Target: a Debye temperature of 1157.61 K ± 0.90 K for SiC (zinc blende), by adjusting the pressure. Calculations: PBE, VASP 6.6.1. Runs are only possible at the settings 0, 2, 4 and 8 GPa.

We start at 0 GPa and obtain 1147.82 K.

Since the first run already sat at the end of the range and fell short of the target, only settings on one side are left. Next is 2 GPa: 1152.67 K.

A linear estimate from the last two points puts the target near 4.0 GPa. We run at 4 GPa, the closest setting, and get 1157.17 K.

With 1157.17 K at 4 GPa, the target of 1157.61 K is reached after three runs.